Target electron affinity in films that contain tellurium

We search 9 films that contain tellurium for an electron affinity of 4.263 eV, within 0.030 eV. One candidate is calculated at a time, with optB88-vdW in SIESTA. The structures used here come from an earlier relaxation with PBEsol.

Earlier calculations give the band gap of every candidate. The values are listed below.

| candidate | crystal structure | film | band gap (eV) |
|---|---|---|---|
| Sc2GeTe2Se2(100) | Imm2 | 8.4 Å | 0.487 |
| TlBiTeSe(11-20) | R3m | 6.6 Å | 0.291 |
| GeTe(11-20) | R3m | 6.2 Å | 0.534 |
| Bi3SbTe5Se(010) | Cm | 8.6 Å | 0.615 |
| MgCdTe2(110) | I-42d | 9.1 Å | 2.154 |
| MgZnHg3Te5(100) | Imm2 | 4.5 Å | 1.829 |
| Zn4CdTe2Se3(11-20) | R3m | 8.3 Å | 1.868 |
| LiBiTeSe(100) | Pmn2_1 | 4.5 Å | 1.244 |
| Sn2TeS(11-20) | R-3m | 4.3 Å | 1.133 |

Among films that contain tellurium, a larger band gap mostly goes with a smaller electron affinity. Earlier results show this, and the search uses it. First candidate: MgCdTe2(110). Result: 3.581 eV. Too low. We pick a candidate with a smaller band gap, Bi3SbTe5Se(010) (0.615 eV). The result is 4.261 eV. This crystal is the match. The search took two runs.